# Which of the crystals that contain tin has the wanted mean nearest-neighbour distance

We search 14 crystals that contain tin for one with a mean nearest-neighbour distance of 2.7163 Å, within 0.0300 Å. Each candidate is calculated separately with SevenNet-l3i5 in SevenNet. The table lists the known mean atomic mass of every candidate.

| candidate | structure | mean atomic mass (u) |
|---|---|---|
| SiGe9Sn2 | Cm | 77 |
| Si2GeSn3 | P3m1 | 81 |
| SnPbSO2 | I4mm | 78 |
| Sr3HfSn2O9 | P4/mmm | 55 |
| HfSnPb2O6 | Fm-3m | 81 |
| HfSiSn2O8 | P2/m | 48 |
| BaSrTiSnO6 | P4/mmm | 49 |
| Ge4Sn5Pb | R3m | 109 |
| Ba4Zr2SnPbO12 | I4/mmm | 62 |
| NaInSnO4 | Pmc2_1 | 46 |
| NiCuAg2Sn2 | Immm | 96 |
| SnSb | Pmna | 120 |
| RbLaSn2O6 | I-42m | 56 |
| Al2SnPbO6 | I-42m | 48 |

Earlier results show a trend for crystals that contain tin. A higher mean atomic mass usually comes with a larger mean nearest-neighbour distance. We choose candidates with this in mind.

We calculate Ba4Zr2SnPbO12 first and get 2.2866 Å. Since the result is too low, the next candidate has a higher mean atomic mass: Ge4Sn5Pb, at 109 u, giving 2.6895 Å. The result meets the target of 2.7163 Å, so this is our crystal.